The question here is at which strain along [010] under uniaxial stress the volume per atom of Si2Ge9Sn (Cm) reaches 24.82 Å³, within 0.02 Å³. We answer it with GFN1-xTB calculations in tblite. Only the settings 0, +1.5, +3 and +4.5 % were available for the runs.

Starting at 0 %, we obtain 24.44 Å³. Because stretching a crystal usually gives it more volume, a result that is too low tells us which side of the range to try next. We therefore choose +3 % and obtain 24.72 Å³.

Drawing a straight line through the two most recent points gives roughly +4.1 % for the target. The closest setting we can use is +4.5 %, and it yields 24.83 Å³. This is within the tolerance of the target, so the search ends here.

The table below lists all runs described above, in the order in which they were made.

```
strain (%)  volume per atom (Å³)
0                          24.44
3                          24.72
4.5                        24.83
```